Among 8 crystals of space group P-3m1 that contain platinum, one with an elastic constant C13 of 129.01 GPa, within 3.00 GPa, is sought. Calculations use PBEsol in VASP, for one candidate at a time. Earlier calculations give the formation energy of each candidate. The table lists these values.

```
candidate  formation energy (eV/atom)
Ga3Pt2                        -0.6091
K2PtC2                        -0.0392
Rb2PtGe2                      -0.0022
PdPtSn2                       -0.5829
PdPtTe4                       -0.3898
CuPtSb2                       -0.2738
Rb2PtC2                       -0.0247
Cs2PtC2                       -0.0514
```

The choice follows a trend seen in earlier results for crystals of space group P-3m1 that contain platinum. Those with a higher formation energy mostly have a lower elastic constant C13.

For K2PtC2, the first candidate, the elastic constant C13 is 10.50 GPa.

Since the result is too low, Ga3Pt2 comes next. Its formation energy of -0.6091 eV/atom is lower. The calculation gives 128.29 GPa.

This crystal meets the target of 129.01 GPa. No more candidates need testing.